**Finding a target change in volume per atom among bismuth-doped crystals**

The task is to find, among 10 bismuth-doped crystals, one with a change in volume per atom of 4.3 %, to within 0.2 %. Each candidate is calculated separately with PBEsol in VASP. The following table collects the distance to the site's neighbours of the candidates from earlier calculations.

```
candidate   crystal structure                                                              defect  mean distance to neighbours (Å)
ZnCd3TeSe3               P3m1                                          Bi-doped, cell of 32 atoms                           2.7158
TiS2                 I4_1/amd                                          Bi-doped, cell of 24 atoms                           2.7006
MoSiGe                   I4mm                                          Bi-doped, cell of 27 atoms                           2.7721
RuTeSe                 Pmn2_1                                          Bi-doped, cell of 24 atoms                           2.6973
Ge2Sb2Te5                  Cm                                          Bi-doped, cell of 36 atoms                           3.1109
Si3N4                   I-43d                                          Bi-doped, cell of 28 atoms                           2.1652
CoNiSi           half-Heusler                                          Bi-doped, cell of 24 atoms                           2.4638
Sn2SbCl                  R-3m                                          Bi-doped, cell of 28 atoms                           3.0956
SiGe2Pb                 P-4m2                                          Bi-doped, cell of 32 atoms                           2.7880
Si3Ge2Sn                 P3m1  Bi-doped, +1% biaxial strain in the (0001) plane, cell of 24 atoms                           2.6804
```

Earlier data on bismuth-doped crystals show a tendency that helps here. Those with a larger distance to the site's neighbours mostly have a smaller change in volume per atom, and the next candidate is chosen accordingly. The first candidate is Bi-doped ZnCd3TeSe3, with a change in volume per atom of 0.4 %. Because this is too low, we try Bi-doped Si3N4, which has a smaller distance to the site's neighbours (2.1652 Å), and obtain 6.2 %. The value is too high. A larger distance to the site's neighbours should help, so Bi-doped CoNiSi (2.4638 Å) is next. Its result is 4.4 %. This crystal is the one that was looked for, so the search ends here.